Tuning the electron affinity of HgS (zinc blende) by thickness of a film with (110) faces

To pin down the thickness of a film with (110) faces at which HgS (zinc blende) had an electron affinity of 5.10 eV, within 0.06 eV, a series of PBEsol runs was made in SIESTA. Only a fixed set of settings was available for the simulations: 4.2, 10.4, 16.6 and 22.9 Å.

A first calculation at 4.2 Å yielded 3.78 eV. Since the first run, at one end of the settings, had landed too low, the remaining candidates all lay on one side of it. The calculation at 10.4 Å followed and returned 4.60 eV.

The result moved toward the target without reaching it, so the search continued to 16.6 Å, which gave 4.96 eV. The change was in the right direction but too small, so 22.9 Å was tried next and gave 5.12 eV. The value was within the tolerance of the target, which ended the search after four runs.